**Finding the share of In replaced by La that gives ScIn3O6 (R3) a chosen volume per atom**

This section searches for the share of In replaced by La that gives ScIn3O6 (R3) a volume per atom of 13.220 Å³, within 0.100 Å³, using PBEsol in VASP 6.6.1. Only the settings 0, 33.3, 66.7 and 100 % can be used for runs.

Our first setting is 66.7 %. The result is 13.704 Å³. This is above the target, and one run does not show which way to go, so a second run is made at 33.3 %. It gives 13.285 Å³. This meets the target within the tolerance, and the search is complete after two runs.